Which of the 15 crystals of space group Cm that contain nitrogen reaches an estimated Vickers hardness of 12.4 GPa, within 0.6 GPa, follows from calculations with PET-OMAD-S in UPET, run for one candidate at a time. The table below lists the bulk modulus for each candidate, taken from earlier calculations.

| candidate | bulk modulus (GPa) |
|---|---|
| AlGa2InAs2N2 | 97.21 |
| AlGaIn4N6 | 146.83 |
| InAlN2 | 160.48 |
| B4P3N | 189.13 |
| AlGa2BN4 | 210.63 |
| In4As2PN | 66.17 |
| SiGe3Sn2N8 | 210.17 |
| AlGaInN3 | 165.43 |
| AlIn5As2N4 | 93.98 |
| B4PN3 | 276.40 |
| Al2In4PN5 | 128.40 |
| Al3Ga3InN7 | 177.74 |
| GaIn3AsN3 | 98.10 |
| Al2GaPN2 | 135.76 |
| Ga2In2AsN3 | 102.13 |

The search relies on a trend from earlier results for crystals of space group Cm that contain nitrogen: where the bulk modulus is higher, the estimated Vickers hardness is mostly higher as well.

1. The first result, for Al2In4PN5, is 8.2 GPa.
2. Since the value lies below the target, the search picks InAlN2, whose bulk modulus of 160.48 GPa is higher. It gives 11.2 GPa.
3. A straight line through the last two results puts the target at a bulk modulus of about 173.31 GPa. Among the remaining candidates, Al3Ga3InN7 comes nearest (177.74 GPa) and gives 14.0 GPa.
4. A straight line through the last two results reaches the target at a bulk modulus near 167.88 GPa. Nearest among those left is AlGaInN3 (165.43 GPa), with a result of 12.4 GPa.

This matches the target of 12.4 GPa, and the search ends after four runs.